Pressure required for a target minimum direct gap in ZrO2 (fluorite)

The aim was a minimum direct gap of 3.77 eV for ZrO2 (fluorite), with a tolerance of 0.01 eV, reached by varying the pressure. All runs were done in Quantum ESPRESSO at the PBE level. Runs were available for 0, 1.5, 3 and 6 GPa, and only for these.

Starting at 6 GPa, the calculation returned 3.81 eV. The first run used a setting at one end of the range and gave a value that was too high. The search therefore moved to the only side left and tried 1.5 GPa, which gave 3.74 eV. A linear estimate from the last two runs put the target at about 3.4 GPa. The run was made at 3 GPa, the closest setting available, and gave 3.77 eV. The search ended here, since the result was within the tolerance.

All runs are collected in the table below, in the sequence in which they were performed.

```json
[
  {"pressure (GPa)": 6, "minimum direct gap (eV)": 3.81},
  {"pressure (GPa)": 1.5, "minimum direct gap (eV)": 3.74},
  {"pressure (GPa)": 3, "minimum direct gap (eV)": 3.77}
]
```